You wanted to know what biaxial strain in the (001) plane brings the mean nearest-neighbour distance of MgAl3B8 (Pmmm) to 1.9691 Å, give or take 0.0020 Å. I ran PBE calculations in VASP to find out. The calculations can only be run at 0, +1.2, +2.4 and +3.6 %.

The first run, at 0 %, gave 1.9532 Å. Because stretching a crystal usually moves its atoms apart, a value that is too low tells you which side of the range to search. I therefore went to +1.2 % and got 1.9646 Å. Since the value moved towards the target without reaching it, I carried on in the same direction to +2.4 %, which gave 1.9726 Å. None of the available settings gets within the tolerance. The target of 1.9691 Å sits between the results for +1.2 % and +2.4 %, adjacent settings, and the better of them is +2.4 % with 1.9726 Å. A linear interpolation suggests the target would be reached at about +1.9 %.